### Biaxial strain in the (001) plane as a route to a target volume per atom in Sr2ZrSnO6 (C2/m)

This search looks for the biaxial strain in the (001) plane at which the volume per atom of Sr2ZrSnO6 (C2/m) equals 14.119 Å³, to within 0.020 Å³. All runs are done with PBE in VASP 6.6.1. Runs can only be done at -0.75, 0, +0.75 and +1.5 %.

A first run at -0.75 % gives 13.853 Å³. So far the result is too low. It is known that stretching a crystal usually gives it more volume. This points to +0.75 % as the next setting, which gives 14.118 Å³. This result is close enough to the target, so no further run is needed.